Search among crystals that contain tin for a target Fermi velocity

Among 10 crystals that contain tin, we looked for a Fermi velocity of 4.674 ×10⁵ m/s to within 0.200 ×10⁵ m/s, calculating one candidate at a time with PBEsol in GPAW.

Values of mean nearest-neighbour distance for all candidates were available from earlier calculations:

| candidate | mean nearest-neighbour distance (Å) |
|---|---|
| LiScAuSn (F-43m) | 2.866 |
| InCuAgSn (P3m1) | 2.609 |
| Cu2PdSn (Heusler) | 2.659 |
| MgAgHgSn (F-43m) | 3.015 |
| CuAuSnBi (P3m1) | 2.693 |
| ZrMoSnC (Pmm2) | 2.244 |
| RuSnAs2 (R3m) | 2.433 |
| Ni2AuSn (P-6m2) | 2.513 |
| Ge2Sn (I4/mmm) | 2.889 |
| Cu2AgSn (P3m1) | 2.586 |

Earlier results had shown that, for crystals that contain tin, the mean nearest-neighbour distance and Fermi velocity mostly rise together, a larger mean nearest-neighbour distance going with a higher Fermi velocity. This informed the choice.

We started with Cu2PdSn, which gave 9.734 ×10⁵ m/s. Too high. The next candidate, ZrMoSnC, had a smaller mean nearest-neighbour distance of 2.244 Å and came out at 3.022 ×10⁵ m/s. Following a straight line through the last two points, we aimed for a mean nearest-neighbour distance of about 2.346 Å. The nearest remaining crystal, RuSnAs2 at 2.433 Å, gave 4.742 ×10⁵ m/s. It was within the tolerance, so this crystal was the one sought and the search stopped.